The lattice parameter a of NbPb2BiO6 (P4/mmm) was calculated with the unnamed code at the r2SCAN level for several values of the pressure, until a value of 4.1759 Å was reached within 0.0030 Å. No runs are possible at settings other than 0, 2, 4 and 6 GPa.

At 0 GPa, a value of 4.2391 Å was obtained. The value obtained so far was too high. Since pressure usually shortens the lattice parameters, the search moved to 4 GPa, which gave 4.1967 Å. A linear estimate from the previous two runs suggests 6.0 GPa. Accordingly, 6 GPa was chosen as the nearest available setting, yielding 4.1776 Å. Agreement within the tolerance was thereby reached after three runs, and the search was ended.

The following table collects every run described in this section, in the sequence in which it was carried out.

```
pressure (GPa)	a (Å)
0	4.2391
4	4.1967
6	4.1776
```